Of 10 crystals of space group P4/mmm, one was sought with a density of 5.466 g/cm³, within 0.200 g/cm³. The density was calculated candidate by candidate, using PBEsol in VASP 6.6.1. Candidates, with their mean atomic mass already known:

| candidate | mean atomic mass (u) |
|---|---|
| LaNbC2 | 63.96 |
| CuPbBi2 | 172.18 |
| Ge4TeSe2S | 76.02 |
| AlGaFe2Co4 | 55.52 |
| AlAg2F5 | 42.21 |
| ZrTi2Pb3O9 | 63.50 |
| Cu2AgN | 62.24 |
| KLaZr2O6 | 45.64 |
| Ta2PtW | 185.20 |
| HfTaPb2O6 | 86.98 |

Earlier results for crystals of space group P4/mmm showed that those with a higher mean atomic mass mostly had a higher density. This guided the choice of candidates.

1. Run 1 was on HfTaPb2O6. The density came to 10.658 g/cm³.
2. Result too high. Moved to a lower mean atomic mass with AlAg2F5 (42.21 u): 5.095 g/cm³.
3. A linear estimate gave a mean atomic mass of about 45.20 u for the target. Among the remaining crystals, KLaZr2O6 (45.64 u) came nearest. It gave 5.446 g/cm³.

Its result lay within the tolerance, so this was the crystal looked for. The search ended after three runs.